The target is a minimum optical phonon frequency of 520.31 cm⁻¹ for TaN (WC type), with a tolerance of 0.90 cm⁻¹. Runs with PBEsol in the unnamed plane-wave code are made at different values of the biaxial strain in the (0001) plane until it is met. No settings other than -0.5, 0, +0.5 and +1 % can be run.

The first setting tried is 0 %. It gives 532.51 cm⁻¹. This value is too high. One run does not show which way to move, so a second run is made at +1 %. It gives 520.53 cm⁻¹. This result is within the tolerance. No further run is needed.